**Selecting from crystals of three elements by minimum direct gap**

This example searches 8 crystals of three elements for a minimum direct gap of 0.6 eV, within 0.1 eV. Using GPAW with PBEsol+D3, we calculate the candidates one by one. Before these calculations, the structures had been relaxed with another method, r2SCAN.

For each candidate we already know the mean atomic mass, as the following table shows.

<table>
<tr><th>candidate</th><th>structure</th><th>mean atomic mass (u)</th></tr>
<tr><td>AlGa2P3</td><td>Cm</td><td>43.23</td></tr>
<tr><td>GaAgO2</td><td>P3m1</td><td>52.40</td></tr>
<tr><td>AlGa2As3</td><td>Cm</td><td>65.20</td></tr>
<tr><td>Cd4Te3Se</td><td>P-4m2</td><td>113.93</td></tr>
<tr><td>Mg5ZnS6</td><td>C2/m</td><td>31.61</td></tr>
<tr><td>GaAgO2</td><td>R-3m</td><td>52.40</td></tr>
<tr><td>Mg5Te3Se2</td><td>C2/m</td><td>66.23</td></tr>
<tr><td>Mg2ZnO3</td><td>P-3m1</td><td>27.00</td></tr>
</table>

The choice is guided by earlier results for crystals of three elements. In these, a higher mean atomic mass mostly comes with a smaller minimum direct gap.

1. First we calculate GaAgO2 (R-3m) and obtain 1.8 eV.
2. This is above the target. A higher mean atomic mass should help. Mg5Te3Se2 has a mean atomic mass of 66.23 u, and its result is 0.9 eV.
3. Too high. Cd4Te3Se, with a higher mean atomic mass of 113.93 u, comes next. It yields 0.4 eV.

After three runs, it is worth taking stock. The rule behind the search, together with the values computed so far, places the wanted mean atomic mass between 66.23 u and 113.93 u. None of the candidates left to try has a value in that interval, so the search stops at this point. Of the crystals computed, Cd4Te3Se came closest, at 0.4 eV.